### Finding the biaxial strain in the (0001) plane that gives ZrHfSeS3 (P3m1) a chosen density

For ZrHfSeS3 (P3m1), we search for the biaxial strain in the (0001) plane that brings the density to 5.323 g/cm³, accepting any result within 0.010 g/cm³. All runs use PBE+D3(BJ) in GPAW. Runs are available at 0, +1.2, +2.4 and +3.6 % and at no other settings.

At 0 %, the starting point, the calculation yields 5.518 g/cm³.

The value obtained so far is too high. Since stretching a crystal usually lowers its density, the next run uses +1.2 %, which gives 5.415 g/cm³.

Drawing a straight line through the last two points puts the target near +2.3 %. We run the closest available setting, +2.4 %, and obtain 5.318 g/cm³.

That is within the tolerance, and the search stops here, after three runs in total.